**A wanted lattice thermal conductivity at 300 K among crystals that contain antimony**

Target: a lattice thermal conductivity at 300 K of 9.5 W/(m K), within 0.7 W/(m K). Candidates: 9 crystals that contain antimony. I calculate them one by one with PET-OMat-S, in UPET.

From previous calculations, the candidates have the following Debye temperatures:

```
candidate,structure,elastic Debye temperature (K)
InSb,wurtzite,189
AlGa2In2Sb5,I-4m2,217
Al3Ga2InSb6,P3m1,240
GaIn4Sb2P3,Imm2,247
InSb,zinc blende,175
Ga3Sb2P,Imm2,284
Al6SbP5,P3m1,451
Al3Sb2As,I-4m2,307
Ga7Sb2As2P3,R3m,313
```

For crystals that contain antimony, I know from earlier results that the lattice thermal conductivity at 300 K is mostly higher when the Debye temperature is higher. I pick candidates accordingly.

I start with Ga3Sb2P. Its lattice thermal conductivity at 300 K comes out at 15.6 W/(m K). That is above the target. Next is AlGa2In2Sb5, with a lower Debye temperature of 217 K. Result: 9.7 W/(m K). That is the crystal sought. I needed two runs to find it.